Which of 14 crystals of three elements has an effective electron mass of 0.286 mₑ, within 0.010 mₑ? To find out, I calculated the effective electron mass with LDA in SIESTA 5.4.2 for one candidate after another.

For reference, this table shows the band gap of each candidate from earlier calculations.

```json
[
  {"candidate": "TaFeSb", "structure": "half-Heusler", "band gap (eV)": 0.82},
  {"candidate": "LiGaS2", "structure": "P3m1", "band gap (eV)": 0.64},
  {"candidate": "Ga4As3P", "structure": "Cm", "band gap (eV)": 0.79},
  {"candidate": "ZrGe3O8", "structure": "P-4m2", "band gap (eV)": 1.14},
  {"candidate": "Ca2In2O5", "structure": "C2/c", "band gap (eV)": 1.04},
  {"candidate": "HfPbO3", "structure": "P4mm", "band gap (eV)": 2.22},
  {"candidate": "Si3GeO8", "structure": "C2/m", "band gap (eV)": 3.80},
  {"candidate": "ScInO3", "structure": "R32", "band gap (eV)": 2.85},
  {"candidate": "Mg2SiO4", "structure": "spinel", "band gap (eV)": 5.14},
  {"candidate": "Al4AsP3", "structure": "Amm2", "band gap (eV)": 1.18},
  {"candidate": "CaZn3O4", "structure": "I-42m", "band gap (eV)": 1.74},
  {"candidate": "In3BN4", "structure": "P3m1", "band gap (eV)": 0.30},
  {"candidate": "CdZnS2", "structure": "P6_3mc", "band gap (eV)": 1.44},
  {"candidate": "Al4GaN5", "structure": "R3m", "band gap (eV)": 2.86}
]
```

The choice of candidates follows earlier results for crystals of three elements: there, those whose band gap is larger mostly have an effective electron mass that is larger as well. For the first candidate, ZrGe3O8, I obtained 0.231 mₑ. The value lies below the target, so I went on to CdZnS2, whose band gap is larger (1.44 eV). It gave 0.143 mₑ. Against the rule of thumb, CdZnS2 took the value further from the target. The band gap evidently does not decide everything, but I continued the search. To bring the value up, I turned to a crystal with a larger band gap. That was Al4GaN5, at 2.86 eV, which gave 0.379 mₑ. The last two results place the target at a band gap of about 2.30 eV on a straight line. Nearest among the remaining crystals is HfPbO3 (2.22 eV), which gave 0.293 mₑ. The value is close enough to 0.286 mₑ, so this crystal is the one I wanted, found after four runs.